Identification of a crystal with a target band gap among crystals that contain oxygen

The question to be answered is which of 13 crystals that contain oxygen has a band gap of 4.00 eV, within 0.20 eV. The band gap is calculated for one candidate at a time with SCAN in VASP.

Values of mean atomic mass, already available for all candidates, are listed here.

| candidate | mean atomic mass (u) |
|---|---|
| NbGeAsO6 (P312) | 37.38 |
| HfTiSO (P3m1) | 68.60 |
| BaSrZrNbO6 (F-43m) | 50.51 |
| Ca2TiPbO6 (Fm-3m) | 43.12 |
| ScAl3O6 (Cm) | 22.19 |
| KIO3 (R3m) | 42.80 |
| K2IBrO6 (R3m) | 38.10 |
| Ge2SeSO6 (Pm) | 35.23 |
| TaO (Pm-3m) | 98.47 |
| Mg4HfSiO8 (C2/m) | 30.84 |
| LuAlO3 (R3m) | 49.99 |
| RuWO4 (Cmmm) | 58.15 |
| VAgO3 (R-3) | 41.36 |

Earlier results for crystals that contain oxygen show a tendency for a higher mean atomic mass to go with a smaller band gap, and this tendency guides the search.

1. For RuWO4, taken first, the band gap comes out as 0.00 eV.
2. The value lies below the target. A candidate with a lower mean atomic mass is therefore needed, and ScAl3O6, with 22.19 u, is calculated, giving 4.89 eV.
3. If the last two results are joined by a straight line, the target corresponds to a mean atomic mass of roughly 28.73 u. Among those not yet calculated, Mg4HfSiO8 (30.84 u) is nearest, and the result is 3.99 eV.

This crystal is therefore the one sought, and the search is ended.